# Which pressure gives AlGa2In3N6 (Cm) the wanted minimum direct gap

This exercise finds the pressure giving AlGa2In3N6 (Cm) a minimum direct gap of 0.66 eV, within 0.01 eV. All runs are PBE calculations in VASP. Only the settings 0, 4, 8 and 12 GPa are available for runs.

A first run at 12 GPa returns 0.83 eV. The first result, taken at an end of the range, was too high. This leaves only one direction open. Running with 8 GPa gives 0.75 eV. Fitting a straight line to the last two results puts the target near 3.5 GPa. The run at 4 GPa, the nearest setting, gives 0.66 eV. The result lies within the tolerance, and the target of 0.66 eV is met after three runs.